**Finding the biaxial strain in the (0001) plane that gives Al2O3 (R-3c) the minimum direct gap we want**

So, for Al2O3 (R-3c): which biaxial strain in the (0001) plane brings its minimum direct gap to 5.74 eV, to within 0.03 eV? We'll work it out with PBEsol, using Quantum ESPRESSO. We can only run it at -0.8, 0, +0.8 and +1.6 %, so those are the settings to pick from.

Starting at 0 %, we get 5.99 eV. That's too high, and from one run we can't tell which way to go, so we try +1.6 %. It gives 5.51 eV. A linear estimate based on the last two runs says about +0.83 %. The nearest setting we have is +0.8 %, giving 5.75 eV. This result meets the target within the tolerance, and with three runs made, we're finished.